# Candidates from crystals that contain iron for a given net spin moment per atom

Goal: among 11 crystals that contain iron, find one with a net spin moment per atom of 0.37 μB (tolerance 0.07 μB). Each candidate is calculated separately in VASP at the r2SCAN level. All calculations start from structures relaxed with PBE. Listed here: density of states near the Fermi level for every candidate, taken from earlier calculations.

\begin{tabular}{lrr}
\hline
candidate & structure & DOS within 0.2 eV of the Fermi level (states/eV per atom) \\
\hline
Fe2Co7Pt & P3m1 & 0.83 \\
MnFe2Ni & Pmmm & 0.60 \\
FeSb2 & Pnnm & 0.40 \\
FeSbAsS & P4/nmm & 0.40 \\
FeNi2Ir & Pmm2 & 0.68 \\
Fe3Co2Ni & P-3m1 & 1.14 \\
FeCoB2 & I-4m2 & 0.31 \\
FeNi & CsCl type & 1.32 \\
FePb & P2\_13 & 0.69 \\
FeNi2Mo & P4/mmm & 0.66 \\
FeCo & WC type & 1.16 \\
\hline
\end{tabular}

Choice of candidate uses a trend from earlier results: among crystals that contain iron, those with a higher density of states near the Fermi level mostly have a larger net spin moment per atom.

1. For FeNi, taken first, the net spin moment per atom is 1.92 μB.
2. Since the value is too high, a crystal with a lower density of states near the Fermi level is chosen next. This is FeNi2Mo, with 0.66 states/eV per atom, and it gives 0.98 μB.
3. To bring the value down, FeSb2 is chosen (density of states near the Fermi level 0.40 states/eV per atom, lower). Result: 0.38 μB.

It meets the target of 0.37 μB. This is the crystal sought.